This search looked among 8 crystals of space group Cm for one with an effective electron mass of 0.50 mₑ, within 0.02 mₑ. Candidates were calculated one after another using PBEsol in VASP. The minimum direct gap of each candidate was known from earlier calculations and is listed below.

| candidate | minimum direct gap (eV) |
|---|---|
| Mg3Sc2Al3InO12 | 3.7 |
| Mg5HgTe5S | 1.4 |
| Rb2BrClO6 | 3.9 |
| RbPTeH2O3 | 2.9 |
| Y2GaIn3N6 | 1.1 |
| Ca4TeSe3 | 2.5 |
| Cd4TeSe3 | 0.3 |
| Y2AlGaP4 | 1.1 |

In earlier results for crystals of space group Cm, those with a larger minimum direct gap mostly also had a larger effective electron mass, and this trend guided the search. The first candidate was Mg5HgTe5S, with an effective electron mass of 0.15 mₑ. Since the value was too low, RbPTeH2O3 was calculated next, as its minimum direct gap of 2.9 eV was larger. The result was 0.60 mₑ. A straight line through the last two results put the target at a minimum direct gap of about 2.6 eV. Of the crystals left, Ca4TeSe3 came nearest (2.5 eV), and it gave 0.30 mₑ. The search ended without a match. Based on the results obtained and the rule that guided the search, the wanted crystal was expected to have a minimum direct gap between 2.5 eV and 2.9 eV, but none of the untried candidates fell in that range. The closest result was that of RbPTeH2O3, at 0.60 mₑ.